For Ni2PdPt (C2/m), the density should come to 13.650 g/cm³, within 0.020 g/cm³. Calculations with PBEsol in VASP 6.6.1 determine the biaxial strain in the (001) plane needed. Calculations are available only at the following settings: -3, -2, -1 and 0 %.

Starting at -3 %, the run gives 13.916 g/cm³.

The value so far is too high. Since stretching a crystal usually lowers its density, the next run moves to -2 %, which gives 13.792 g/cm³.

The last two runs, joined by a straight line, point to about -0.9 %. The run at -1 %, the nearest setting, gives 13.664 g/cm³.

The search is complete, since the result now meets the target of 13.650 g/cm³ within the tolerance. It used three runs.